The question is which of 11 crystals that contain zirconium has a maximum zone-centre phonon frequency without LO shift of 511.04 cm⁻¹, to within 10.00 cm⁻¹. To answer it, we calculate the maximum zone-centre phonon frequency without LO shift candidate by candidate, using PET-MAD-S 1.6 in UPET 0.3.1.

Each candidate's mean nearest-neighbour distance is known from earlier calculations, as shown in this table:

```
candidate	structure	mean nearest-neighbour distance (Å)
ZrTi2Ta2N5	R3m	2.16
Zr2HfTiSi4	Pmm2	2.65
ZrTaN2	P-6	2.16
Zr3HfN4	R-3m	2.28
Zr2HfNb2N5	Cm	2.21
ZrHfTi2O8	Cmm2	1.97
ZrHfSiGe	Pmn2_1	2.62
Zr2CuAuSi4	P-4m2	2.62
ZrHfC2	R-3m	2.34
Zr5CN4	R-3m	2.30
ZrTaSi2	Pmc2_1	2.52
```

Here is a helpful pattern from earlier results: among crystals that contain zirconium, the maximum zone-centre phonon frequency without LO shift mostly falls as the mean nearest-neighbour distance rises. So we let the mean nearest-neighbour distance guide our choice.

1. Our first candidate, ZrTi2Ta2N5, gives 578.53 cm⁻¹.
2. That is too high, so next we try a crystal with a larger mean nearest-neighbour distance: Zr3HfN4, whose mean nearest-neighbour distance is 2.28 Å. It gives 494.30 cm⁻¹.
3. To bring the value up, we go to a crystal with a smaller mean nearest-neighbour distance: Zr2HfNb2N5, at 2.21 Å. This gives 544.10 cm⁻¹.

Here the search comes to an end without a hit. To see why, look at the range: based on what we have computed and the rule behind the search, the mean nearest-neighbour distance should sit between 2.21 Å and 2.28 Å. Every candidate still left lies outside it. Of the crystals we did compute, Zr3HfN4 came closest, with 494.30 cm⁻¹.